I look among 9 crystals that contain aluminium for one with a Young's modulus of 223.34 GPa, within 7.00 GPa. Each candidate is calculated separately with PBE in Quantum ESPRESSO 7.5. For each candidate, the formation energy is known from earlier work, and I collect the values in the following table.

| candidate | formation energy (eV/atom) |
|---|---|
| Ba2NbAlO6 (P4/mmm) | −2.870 |
| GaAlSb2 (P-4m2) | −0.166 |
| Al2CuAu (P2/m) | −0.199 |
| AlIn2AsP2 (P3m1) | −0.325 |
| Al2Au (antifluorite) | −0.431 |
| AlNi3 (Cu3Au type) | −0.435 |
| AlInO3 (Cc) | −2.178 |
| La3AlC (Pm-3m) | −0.208 |
| Sc3AlN4 (Pmmm) | −1.677 |

Earlier results for crystals that contain aluminium show that those with a higher formation energy mostly have a lower Young's modulus. I use this to choose the next candidate.

For GaAlSb2, the first candidate, I get a Young's modulus of 73.33 GPa. Too low. The next candidate should have a lower formation energy, so I pick Sc3AlN4 (−1.677 eV/atom), which gives 369.70 GPa. Since the value is too high, I move to Al2CuAu, whose formation energy is higher at −0.199 eV/atom. The result is 75.99 GPa. This is too low, so I take a crystal with a lower formation energy next: AlNi3, whose formation energy is −0.435 eV/atom. It gives 225.83 GPa. It matches the target of 223.34 GPa within the tolerance, so this is the crystal I was looking for.